Search among 13 crystals that contain hydrogen for a band gap of 6.9 eV, within 0.2 eV. Each candidate is calculated separately with HSE06@PBE, using GPAW 26.7.0. The structures used here are those relaxed with PBE+D3(BJ).

The following table lists the mean atomic mass of the candidates, which is known beforehand.

| candidate | mean atomic mass (u) |
|---|---|
| MgCdH4O4 (C2/m) | 20.5 |
| H2O (C222_1) | 6.0 |
| AlHO2 (Pmmn) | 15.0 |
| LiYH2F2 (R3m) | 22.6 |
| K2CaH2Br2 (P4/mmm) | 40.0 |
| LiH2N (Fddd) | 5.7 |
| YAgH4O4 (P2/m) | 26.5 |
| AgAsH4O4 (P2/m) | 25.1 |
| K3HI2 (P4/mmm) | 62.0 |
| AlHO2 (Pmn2_1) | 15.0 |
| AlHO2 (Pnma) | 15.0 |
| AsPH8F2 (Cm) | 12.7 |
| AsH4F (Cmc2_1) | 16.3 |

Among crystals that contain hydrogen, a higher mean atomic mass has mostly gone with a smaller band gap in earlier results. The search uses this as a guide. For K2CaH2Br2, the first candidate, the calculated band gap is 4.8 eV. Too low, so a lower mean atomic mass is chosen: MgCdH4O4, at 20.5 u. Result: 4.1 eV. The result for MgCdH4O4 moved away from the target, against the rule of thumb. The mean atomic mass is therefore not all that counts. The search continues. Since the value is below the target, we move to a lower mean atomic mass and take H2O, whose mean atomic mass is 6.0 u. The result is 6.9 eV. The result is within the tolerance, so this is the crystal that was looked for.